The aim was to find which of 14 crystals that contain tin has a minimum direct gap of 2.115 eV, within 0.100 eV. Candidates were calculated one after another using RPBE in GPAW 26.7.0. The calculations used structures that had previously been relaxed with PBE. The mean atomic mass of each candidate is already known and is listed below.

| candidate | structure | mean atomic mass (u) |
|---|---|---|
| SnC | P6_3mc | 65.36 |
| MgZnSn2O6 | R3 | 42.31 |
| Si4Ge5Sn | Imm2 | 59.42 |
| MgSn5O6 | Cm | 59.49 |
| SiGe2SnS5 | Cm | 50.26 |
| BaSnO3 | cubic perovskite | 60.81 |
| Si2GeSnO8 | P3 | 31.29 |
| AlGaCd3SnO8 | Cm | 48.62 |
| SnPbTe2 | P4/mmm | 145.28 |
| TiSi2SnO8 | P3 | 29.23 |
| PtSnSe | P2_13 | 130.92 |
| Si2SnO6 | C222 | 30.10 |
| Hf3SnO8 | Pmm2 | 65.18 |
| Ba2ZrSnO6 | P4/mmm | 58.06 |

Earlier results for crystals that contain tin show that those with a higher mean atomic mass mostly have a smaller minimum direct gap. This trend guides the choice of candidates.

1. The first calculation, for SnPbTe2, gave 0.160 eV.
2. To raise the result, the next candidate needed a lower mean atomic mass. SnC, with 65.36 u, gave 0.708 eV.
3. The value was too low. The next candidate, TiSi2SnO8, has a lower mean atomic mass of 29.23 u, and it gave 3.544 eV.
4. Drawing a straight line through the last two results gives a mean atomic mass of about 47.44 u for the target. We chose AlGaCd3SnO8, at 48.62 u, and obtained 0.790 eV.
5. A linear estimate from the last two results places the target near a mean atomic mass of 39.29 u. The closest remaining candidate is MgZnSn2O6 (42.31 u), which gave 2.057 eV.

It is therefore the crystal that was looked for. The search required five runs.